This search covers 12 crystals of space group P6_3mc that contain nitrogen, and the aim is a maximum zone-centre phonon frequency without LO shift of 1282.4 cm⁻¹ within 60.0 cm⁻¹. Candidates are calculated one by one with PBEsol in the unnamed plane-wave code.

Earlier calculations give the mean nearest-neighbour distance of each candidate, as listed below.

```
candidate,mean nearest-neighbour distance (Å)
Al2GaN3,1.90
AlGaInN3,1.94
Al2BN3,1.72
CuCNO,1.35
Ga3InN4,1.97
CuCSN,1.47
WMo3N4,2.14
CuSeCN,1.51
ScAl2N3,1.92
CuGeSN,1.83
Al2InN3,1.92
CuSiSN,1.76
```

Guiding the choice is a trend seen in earlier results for crystals of space group P6_3mc that contain nitrogen, where a larger mean nearest-neighbour distance mostly goes with a lower maximum zone-centre phonon frequency without LO shift.

For Al2InN3, the first candidate, the maximum zone-centre phonon frequency without LO shift comes out as 830.5 cm⁻¹. With the result too low, CuSiSN is chosen for its smaller mean nearest-neighbour distance of 1.76 Å. It yields 1261.6 cm⁻¹. Thus the crystal being looked for is found after two runs.